Problem: at which biaxial strain in the (001) plane does the mean nearest-neighbour distance of Ba3Zr2HfO9 (Cmmm) reach 2.2889 Å, within 0.0010 Å? We answer this with PBE calculations in VASP 6.6.1. Calculations are available only at the following settings: -1, -0.5, 0, +0.5 and +1 %.

A first calculation at 0 % returns 2.2815 Å. The value so far is too low. Because stretching a crystal usually moves its atoms apart, the next setting should lie on the side this indicates, so we try +0.5 %. It gives 2.2860 Å. Next, a straight line through the two latest points suggests about +0.82 %. The nearest available choice, +1 %, yields 2.2886 Å. With this result inside the tolerance, the search ends after three runs.